The goal is a minimum direct gap of 5.748 eV for Na2S (antifluorite), with a tolerance of 0.005 eV, and the setting we vary is the biaxial strain in the (001) plane. Each run is a GLLB-SC calculation in GPAW 26.7.0. Before these calculations, the crystal structures had already been relaxed with PBEsol. We can only run the calculation at a fixed set of settings, namely -2, -1, 0, +1 and +2 %.

Starting at 0 %, the result is 5.704 eV.
That's under the target, and a single run doesn't show the direction. So we try -2 %, and that gives 5.762 eV.
We've bracketed the target between -2 % and 0 %. So we go to -1 %, between the two, and get 5.737 eV.
Neither -2 % nor -1 % gives a result within the tolerance of the goal, even though 5.748 eV lies between them and they are neighbours. The closer one is -1 %, which gives 5.737 eV. Interpolating linearly between the two results, we would expect to reach the target at about -1.4 %.